### Which of the crystals that contain tin reaches the wanted effective electron mass

The aim here is to find which of 11 crystals that contain tin has an effective electron mass of 0.46 mₑ within 0.01 mₑ, calculating the effective electron mass with LAK in VASP for one candidate at a time. The calculations start from structures that had already been relaxed with PBE.

Previous calculations supply the minimum direct gap for all candidates, listed in the table that follows.

| candidate | structure | minimum direct gap (eV) |
|---|---|---|
| SiGeSnO6 | P2 | 3.35 |
| HfSi3GeSnN8 | Pm | 2.72 |
| HfSnPb2O6 | P4/mmm | 3.18 |
| Ba2CaSn3O9 | Amm2 | 2.04 |
| SnSiO4 | C2 | 3.07 |
| Si3Sn2C5 | P3m1 | 2.54 |
| Sr2HfSnO6 | C2/m | 4.97 |
| Mg2SiSnN4 | Pc | 2.99 |
| SnPb2Se2S | P3m1 | 0.69 |
| GeSn2N4 | Pm | 0.85 |
| SnSiO4 | R-3m | 3.35 |

The choice of candidates was guided by a trend seen earlier for crystals that contain tin: where the minimum direct gap is larger, the effective electron mass is mostly larger as well.

1. HfSi3GeSnN8 is taken first, and its effective electron mass comes to 0.39 mₑ.
2. As the result falls short of the target, SiGeSnO6, with a larger minimum direct gap of 3.35 eV, is calculated next and gives 0.46 mₑ.

The value is close enough to 0.46 mₑ to identify this crystal as the one sought, after two runs.